At which biaxial strain in the (001) plane does the volume per atom of SiGe (Cm) come to 21.94 Å³, within 0.03 Å³? I used CHGNet 0.3.0 calculations in the chgnet package to find out. My runs can be set up at -1.6, -0.8, 0, +0.8 and +1.6 % and nowhere else.

The first run, at 0 %, gives 22.08 Å³. The current value is too high. From physics, stretching a crystal usually gives it more volume. The next setting is therefore −1.6 %, and there the value is 21.80 Å³. Drawing a straight line through the last two points puts the target at about −0.80 %. At −0.8 %, the closest available setting, the result is 21.94 Å³. With this result the search is finished, after three runs in total.

For reference, I give every run in the table below, in the order of calculation.

```
strain (%)  volume per atom (Å³)
0                          22.08
−1.6                       21.80
−0.8                       21.94
```